We now ask which of 12 films with (0001) faces has a work function of 3.3 eV, within 0.1 eV. The work function is calculated with PBEsol in VASP 6.6.1, one candidate at a time. Before starting, it helps to recall the mean nearest-neighbour distance of the candidates, known from earlier calculations:

| candidate | crystal structure | film | mean nearest-neighbour distance (Å) |
|---|---|---|---|
| Rh(0001) | hcp | 17.5 Å | 2.6431 |
| Y(0001) | hcp | 13.9 Å | 3.4367 |
| Ti(0001) | hcp | 4.6 Å | 2.6241 |
| Mg3Ag(0001) | P6_3/mmc | 4.9 Å | 2.8851 |
| NbGe2(0001) | P6_222 | 11.3 Å | 2.6223 |
| Rh3Si2(0001) | P-3m1 | 10.1 Å | 2.3883 |
| CoNi3(0001) | P6_3/mmc | 8.0 Å | 2.4103 |
| Na3Bi(0001) | P6_3/mmc | 19.3 Å | 3.1565 |
| CoRh2Si2(0001) | – | 10 Å, Co at the surface | 2.3542 |
| PrY2(0001) | – | 8 Å, Y at the surface | 3.1141 |
| Co(0001) | hcp | 17.9 Å | 2.4100 |
| Li(0001) | – | 15 Å, Li at the surface | 3.0021 |

In earlier results for films with (0001) faces, crystals whose mean nearest-neighbour distance is larger mostly have a work function that is smaller. This gives us a reasonable order in which to try the candidates. We begin with Rh(0001), which gives 5.4 eV. That lies above the target, so we look for a larger mean nearest-neighbour distance. The choice is Y(0001), whose mean nearest-neighbour distance is 3.4367 Å, and the result is 3.3 eV. This is close enough to the target, so we have found the crystal in question.